# Finding the pressure that sets the lattice parameter a of Ge5Se3S2 (Immm)

The target is a lattice parameter a of 3.8538 Å for Ge5Se3S2 (Immm), within 0.0020 Å. The setting to vary is the pressure. Each run uses PBEsol in GPAW. The choice of setting is limited to 0, 0.5, 1 and 2 GPa.

At 0 GPa, the first run gives 3.8636 Å. At this point the value is too high. The next setting follows from a known fact: pressure usually shortens the lattice parameters. So we take 1 GPa. This gives 3.8455 Å. The last two runs give a straight line. It reaches the target at about 0.54 GPa. We run at 0.5 GPa, the nearest setting, and get 3.8547 Å. This is within the tolerance of the target value. We stop here after three runs.

The runs are collected in the following table, in the order they were made.

| pressure (GPa) | a (Å) |
|---|---|
| 0 | 3.8636 |
| 1 | 3.8455 |
| 0.5 | 3.8547 |